Our goal is a crystal with an elastic constant C12 of 185 GPa, within 5 GPa, among 8 crystals of the Cu3Au type that contain palladium. With PBEsol in SIESTA, we calculate one candidate at a time until we find one.

Before starting, we gather the formation energy of each candidate from earlier calculations in the following table.

```
candidate  formation energy (eV/atom)
In3Pd                           -0.09
NiPd3                            0.04
Cd3Pd                           -0.23
YPd3                            -0.88
ScPd3                           -0.88
Pd3Pt                           -0.02
Au3Pd                           -0.06
Mg3Pd                           -0.34
```

We can guide the search with a trend seen in earlier results for crystals of the Cu3Au type that contain palladium: where the formation energy is higher, the elastic constant C12 is mostly higher as well. We start with ScPd3, whose elastic constant C12 comes out as 143 GPa. Because the value is below the target, we look for a higher formation energy and take Mg3Pd (-0.34 eV/atom). Its result is 61 GPa. The rule of thumb fails for Mg3Pd, whose result lies further from the target than before. The formation energy alone does not settle the matter, and we carry on. Because the value is below the target, we look for a higher formation energy and take NiPd3 (0.04 eV/atom). Its result is 188 GPa. That makes this crystal the one sought, and no further candidates need to be checked.